We sought, among 12 crystals that contain tin, a crystal with a formation energy of −0.32 eV/atom, within 0.07 eV/atom. The formation energy was calculated for one candidate at a time with vdW-DF-C09 in SIESTA. The candidates and their known mean atomic mass are as follows.

```
candidate	mean atomic mass (u)
CdSnO2 (P4mm)	66
CdSnTeSe (P-6m2)	109
SrSnO3 (Imma)	51
CuSn5O6 (P4mm)	63
MnHg2Sn2 (Fmmm)	139
AuPdSn8 (C222)	125
ZrHf2SnTe8 (P2/m)	132
Pd3Sn (Cu3Au type)	109
SrCaSn (Pnma)	82
MoSnSe4 (P3m1)	88
La2SnPbO6 (P4/mmm)	70
ReSnSe2S2 (P3m1)	88
```

For crystals that contain tin, earlier calculations indicate that the formation energy is mostly higher where the mean atomic mass is higher. This relation informed the order in which candidates were examined. The first candidate is CdSnO2, for which the formation energy comes out at −1.22 eV/atom. As the result falls short of the target, we turned to MoSnSe4, whose mean atomic mass is higher (88 u). The calculated value is −0.31 eV/atom. At −0.31 eV/atom, MoSnSe4 fulfils the target of −0.32 eV/atom, and the search ends after two runs.